Biaxial strain in the (110) plane as a control on the mean nearest-neighbour distance of Cs2RbF3 (I4/mmm)

For Cs2RbF3 (I4/mmm), the question is which biaxial strain in the (110) plane yields a mean nearest-neighbour distance of 2.9529 Å within 0.0020 Å. Calculations with MACE-MPA-0, carried out in MACE 0.3.16, provide the answer. It should be kept in mind that the calculations were restricted to -1.2, 0, +1.2 and +2.4 %.

Starting at 0 %, the result is 2.9193 Å. The current value is too low, and the physics offers a clear guide here: stretching a crystal usually moves its atoms apart. Following this, the search turns to +1.2 %, where the value is 2.9458 Å. The change was in the right direction but too small, so we go on to +2.4 % and obtain 2.9517 Å. The value falls within the tolerance, and the search stops here, having used three runs.